For BeCdSeS (P3m1), we vary the biaxial strain in the (0001) plane until the volume per atom matches 21.116 Å³ to within 0.040 Å³, calculated with MACE-MPA-0 in MACE. No setting other than -2.25, -1.5, -0.75 and 0 % can be sampled.

At 0 %, the initial calculation yields 21.468 Å³. −1.5 % is chosen next because the value is too high and stretching a crystal usually gives it more volume. This run gives 21.027 Å³. The target lies between the results at −1.5 % and 0 %, so −0.75 % is next. It gives 21.246 Å³. The search ends without a matching setting. Adjacent settings −1.5 % and −0.75 % bracket the target of 21.116 Å³, yet both miss the tolerance. The nearer result belongs to −1.5 % (21.027 Å³), and interpolation gives an estimate of about −1.20 %.